Using GPAW and PBEsol, the maximum zone-centre phonon frequency without LO shift of 8 crystals of space group P3m1 that contain germanium is calculated candidate by candidate until one reaches 462 cm⁻¹ within 30 cm⁻¹.

Here are the candidates together with their mean nearest-neighbour distance, taken from earlier calculations.

| candidate | mean nearest-neighbour distance (Å) |
|---|---|
| Si5Ge3 | 2.384 |
| Ge2SnS3 | 2.646 |
| Zn4SiGeO8 | 1.822 |
| Ge2SnTe3 | 2.908 |
| Ge2SnSe3 | 2.749 |
| GeSn2Te2Se | 2.937 |
| SiGe7 | 2.441 |
| Si3GeSnC3 | 1.988 |

For crystals of space group P3m1 that contain germanium, a larger mean nearest-neighbour distance mostly goes with a lower maximum zone-centre phonon frequency without LO shift, as earlier results show. We use this to choose.

To start, we take Si3GeSnC3, which gives 803 cm⁻¹.

Too high, then. Next is SiGe7, whose mean nearest-neighbour distance of 2.441 Å is larger, and it yields 392 cm⁻¹.

The last two results, joined by a straight line, point to a mean nearest-neighbour distance of about 2.364 Å. Nearest among those left is Si5Ge3 (2.384 Å), which yields 482 cm⁻¹.

That result matches the target of 462 cm⁻¹, and the search stops after three runs.